Goal: find the biaxial strain in the (010) plane that gives Mg6ZnCdO8 (P2/m) a volume per atom of 9.971 Å³, to within 0.010 Å³. Each run is an r2SCAN calculation in VASP. Calculations exist for 0, +0.5, +1 and +1.5 % and for no other settings.

The first run, at 0 %, gives 9.826 Å³. The value so far is too low. Since stretching a crystal usually gives it more volume, the next setting is +1 %. It gives 9.971 Å³. The result meets the tolerance. We stop here.